Which of 12 crystals that contain hafnium has a formation energy of -0.843 eV/atom, within 0.100 eV/atom? The formation energy is calculated with LDA in SIESTA, one candidate at a time. Values of the mean nearest-neighbour distance for all candidates were available from earlier calculations and are collected below.

| candidate | mean nearest-neighbour distance (Å) |
|---|---|
| HfO2 (fluorite) | 2.161 |
| HfGeO4 (Cmmm) | 1.935 |
| Hf2TiVO8 (Imm2) | 1.933 |
| HfZnGeSnO6 (R3) | 2.044 |
| ZrHfTi4N6 (C2) | 2.110 |
| Hf2SiO (R-3m) | 2.364 |
| Hf3InN4 (Pm-3m) | 2.264 |
| HfSn2S6 (P-3m1) | 2.559 |
| HfMo2N3 (P-3m1) | 2.176 |
| ZrHfO4 (Pc) | 2.049 |
| HfTe2 (CdI2 type) | 2.845 |
| SrHfBi4Sb2 (P-4m2) | 3.236 |

Since earlier results for crystals that contain hafnium mostly pair a larger mean nearest-neighbour distance with a higher formation energy, the candidates are chosen accordingly.

Starting with HfZnGeSnO6, the result is -2.280 eV/atom. The value is too low, so we turn to HfSn2S6, whose mean nearest-neighbour distance is larger at 2.559 Å. Its result is -0.951 eV/atom. This is too low, so a crystal with a larger mean nearest-neighbour distance is next: HfTe2, with a mean nearest-neighbour distance of 2.845 Å. It gives -0.821 eV/atom. This crystal satisfies the tolerance and is the one looked for, and the search concludes after three runs.